Looking through crystals that contain tungsten for a set transverse speed of sound

Which of 15 crystals that contain tungsten has a transverse speed of sound of 2.900 km/s, within 0.070 km/s? The transverse speed of sound is calculated with PBEsol in the unnamed plane-wave code, one candidate at a time. Each candidate's volume per atom is already known from past calculations. The table gathers them in one place.

```
candidate   structure  volume per atom (Å³)
NbW2CN2         P-6m2                  10.3
WP2             P-6m2                  16.2
W2SiC           P-6m2                  12.4
Nb2W2C3        I4/mmm                  11.8
Ti6Co2NiW3       Cmmm                  14.2
TaAl6W           Cmmm                  15.2
RuW           WC type                  14.5
AlWN2           P-3m1                   9.2
WO3            P4/nmm                  13.9
W5Ge3        P6_3/mcm                  15.1
HfWCN            P3m1                  11.0
NbAl10W          P312                  15.6
Nb2W2CN          P4mm                  12.5
TiWC            I-4m2                  12.6
TiAlWC          P-3m1                  13.2
```

For crystals that contain tungsten, the volume per atom and the transverse speed of sound tend to move in opposite directions. Earlier results show that a larger volume per atom mostly means a lower transverse speed of sound. The search follows that hint. First up is NbW2CN2, with a result of 4.331 km/s. This is above the target. A candidate with a larger volume per atom should help, and W5Ge3 has one, at 15.1 Å³. Its result is 2.350 km/s. Drawing a straight line through the last two results suggests a volume per atom of about 13.8 Å³. Next is WO3, which comes nearest with 13.9 Å³. It returns 3.750 km/s. A linear estimate from the last two results points to a volume per atom near 14.6 Å³. The closest remaining candidate is RuW, with 14.5 Å³. Its result is 2.852 km/s. This crystal is the one the search was looking for.